Calculations with PBE in VASP were performed for one candidate at a time, to identify which of 12 crystals of three elements has a formation energy of −0.480 eV/atom within 0.050 eV/atom. Each candidate is listed below with its mean atomic mass, which was available before the search.

```
candidate   structure  mean atomic mass (u)
TbNi9Si2     I4_1/amd                  61.9
SnSiO4           P2_1                  35.1
Nb2WMo3          P3m1                 109.6
Hf13Cr6Fe7       R-3m                 116.3
Ti3Nb2N5         R-3m                  39.9
In2TeS2            C2                  84.3
HfMoN2          P-3m1                  75.6
CuAg3O2          R-3m                  69.9
NdNi2Ge2       I4/mmm                  81.4
Al2NiMo       Heusler                  52.2
SrLaCu10       P6/mmm                  71.8
CoAg2Sb       Heusler                  99.1
```

For crystals of three elements, earlier results indicate that the formation energy tends to be higher when the mean atomic mass is higher. This was used to select the next candidate. For Hf13Cr6Fe7, the first candidate, the calculated formation energy is −0.091 eV/atom. Too high. Moving to a lower mean atomic mass, the next candidate is CoAg2Sb (99.1 u), which yields 0.463 eV/atom. CoAg2Sb moved the result away from the target. The mean atomic mass thus does not fully govern the outcome, and the search was continued. Since the value exceeds the target, TbNi9Si2 was taken next because of its lower mean atomic mass of 61.9 u. The result is −0.484 eV/atom. TbNi9Si2 yields −0.484 eV/atom and thus reaches the target of −0.480 eV/atom after three runs.